**Adjusting the strain along [001] under uniaxial stress to set the mean nearest-neighbour distance of TiNbO4 (P4/mmm)**

The target is a mean nearest-neighbour distance of 2.1122 Å for TiNbO4 (P4/mmm), with a tolerance of 0.0006 Å. We vary the strain along [001] under uniaxial stress and calculate each setting with PBEsol in Quantum ESPRESSO. Keep in mind that calculations can be run only at -0.8, 0, +0.8 and +1.6 %, so the answer has to be one of these settings.

At 0 %, the first calculation gives 2.1079 Å. The result so far is too low, and stretching a crystal usually moves its atoms apart. On that basis the search continues with +1.6 %, which returns 2.1158 Å.

A straight line through the last two runs reaches the target at about +0.87 %. The nearest available setting is +0.8 %, which gives 2.1119 Å. The result lies within the tolerance, which completes the search after three runs.

All runs from this section are summarised below, listed in the order in which they were done.

| strain (%) | mean nearest-neighbour distance (Å) |
|---|---|
| 0 | 2.1079 |
| 1.6 | 2.1158 |
| 0.8 | 2.1119 |